Using GPAW 26.7.0 with PBE, we calculate the mean nearest-neighbour distance of 12 crystals that contain arsenic, one at a time, until one reaches 2.524 Å within 0.020 Å. The table below gives the known mean atomic mass of every candidate.

| candidate | structure | mean atomic mass (u) |
|---|---|---|
| Al2In2As3P | Pmm2 | 67.42 |
| Al4SbAs2P | Pm | 51.31 |
| Al3Ga3Sb4As2 | Pm | 77.25 |
| AlBAs2 | P3m1 | 46.91 |
| SrCaFe4As4 | Cmmm | 65.08 |
| B2SbAs | R3m | 54.58 |
| Y2GaSn2As | Amm2 | 93.31 |
| Al2In6Sb2As5P | Imm2 | 87.00 |
| VAs | Pnma | 62.93 |
| Ga4AsP3 | P-4m2 | 55.84 |
| Al4AsN3 | Amm2 | 28.11 |
| TiAs | zinc blende | 61.39 |

We are guided by a trend from earlier results for crystals that contain arsenic: a higher mean atomic mass mostly comes with a larger mean nearest-neighbour distance.

Our first calculation, for Al4AsN3, yields 1.991 Å. The value is too low, and Al2In2As3P, having a higher mean atomic mass of 67.42 u, is therefore examined. It gives 2.498 Å. Since the value falls short, we try Al3Ga3Sb4As2, whose mean atomic mass is higher at 77.25 u. It gives 2.588 Å. The search closes here with no crystal found. Based on the results and the search rule, the wanted crystal should have a mean atomic mass between 67.42 u and 77.25 u. No remaining candidate lies there, and the nearest value came from Al2In2As3P, with 2.498 Å.